Candidate search for a given band gap among crystals of space group P-42m

The question is which of 10 crystals of space group P-42m reaches a band gap of 1.75 eV within 0.07 eV. Calculations with PBEsol in Quantum ESPRESSO address one candidate at a time. For each candidate, the formation energy is already available from earlier calculations. Values are listed below.

```
candidate     formation energy (eV/atom)
AlGa2InAs4                         -0.30
Zn4TeSe2S                          -0.60
Co8SiN                              0.31
Y6AlInN8                           -1.28
TaCu2AgSe4                         -0.45
GaIn6BN8                           -0.11
NaLiTiCu2Se4                       -0.83
AlGaB2N4                           -0.88
Zn2CdSb2                            0.18
Ga5InAs2N8                         -0.03
```

Among crystals of space group P-42m, a higher formation energy mostly goes with a smaller band gap, according to earlier results. The search uses this.

1. Starting with AlGaB2N4, the calculation gives 3.23 eV.
2. A candidate with a higher formation energy should bring the value down. The next one is GaIn6BN8, whose formation energy is -0.11 eV/atom, and it gives 0.00 eV.
3. By a linear estimate from the last two results, the target lies at about -0.53 eV/atom in formation energy. Next is Zn4TeSe2S (-0.60 eV/atom): 0.99 eV.
4. Linear estimate: target at formation energy ≈ -0.98 eV/atom. The closest remaining candidate, NaLiTiCu2Se4 at -0.83 eV/atom, gives 1.27 eV.

The search ended without a match. The results so far and the search rule place the wanted formation energy between -0.88 eV/atom and -0.83 eV/atom. No untried candidate falls in that range. The closest result was for NaLiTiCu2Se4, at 1.27 eV.